This page tracks a search among 9 crystals of four elements. The goal is a formation energy of −2.2384 eV/atom, give or take 0.0800 eV/atom. Candidates are calculated one by one with LDA in SIESTA 5.4.2. The table below shows the volume per atom for each candidate. These values come from earlier calculations.

```
candidate    structure  volume per atom (Å³)
In5Ag3Sn3Sb       Amm2                  25.1
SrZrAl2O6        I-42m                   9.8
Al3SbAsP          P3m1                  23.7
NaLiGa2Te4         I-4                  31.0
SrGe2PbO6        Fm-3m                  11.0
BaSrTl4O4         P2/m                  20.3
WMoSe2S2          P3m1                  18.2
BeCd2HgSe4        Pmm2                  24.4
WMoSi2Ge2         Amm2                  14.0
```

Among crystals of four elements, a larger volume per atom mostly goes with a higher formation energy. This comes from earlier results. It helps us pick the next candidate. For In5Ag3Sn3Sb, the first candidate, we get 0.0401 eV/atom. Since the value is too high, we look for a smaller volume per atom. SrGe2PbO6 has 11.0 Å³. It gives −2.2596 eV/atom. This crystal matches the target within the tolerance. The search is done.